## The biaxial strain in the (001) plane at which Cs2BrCl (P4/mmm) attains a given density

Calculations with PBEsol in VASP 6.6.1 serve to find the biaxial strain in the (001) plane at which the density of Cs2BrCl (P4/mmm) equals 4.419 g/cm³ within 0.020 g/cm³. Calculations are available only at -3, -1.5, 0, +1.5 and +3 %.

The search starts at 0 %, which gives 4.378 g/cm³. The result is too low, and because stretching a crystal usually lowers its density, the search moves to -1.5 %, where the value is 4.476 g/cm³. The target of 4.419 g/cm³ lies between the results for the neighbouring settings -1.5 % and 0 %, yet neither comes within the tolerance. The closer is 0 %, with 4.378 g/cm³, and a straight line between the two results reaches the target at about -0.6 %.